# Finding the share of Sr replaced by Ba at which SrZrO3 (Pnma) reaches a given lattice parameter a

Here it is shown how the share of Sr replaced by Ba can be found at which the lattice parameter a of SrZrO3 (Pnma) equals 5.8815 Å to within 0.0050 Å. Each run is a calculation with PBE in VASP 6.6.1. Calculations can be run only at the following settings: 0, 25, 50, 75 and 100 %.

At 50 %, the first run gives 5.9375 Å. The result is too high, but with only one run it is not known which way the setting should be changed. A second run is therefore made at 100 %, and 5.9905 Å is obtained. The last step was in the wrong direction. For this reason the next calculation is made at 25 %, on the other side, and 5.9050 Å is found. A straight line through the last two runs reaches the target at about 4 %. The nearest setting available is 0 %, where 5.8822 Å is obtained. This is within the tolerance, so the search is complete.